Question: at which biaxial strain in the (001) plane does the strain normal to the plane of ZrTiPb2O6 (Pmm2) reach 1.292 %, within 0.300 %? We answer this with PBEsol calculations in VASP 6.6.1. Only the settings -1.6, -0.8, +0.8 and +1.6 % are available for runs.

Run 1 is at +1.6 % and gives -2.020 %.

The search stands at a value that is too low. It is known that a crystal that is stretched in a plane usually gets thinner across it. Following that, the next setting is +0.8 %. It gives -1.126 %.

A linear estimate from the last two points puts the target near -1.36 %. We run -1.6 %, the closest setting. It gives 3.068 %.

A straight line through the last two points hits the target near -0.58 %. Running at -0.8 %, the closest setting, gives 1.377 %.

This value is close enough to the target of 1.292 %. The search took four runs.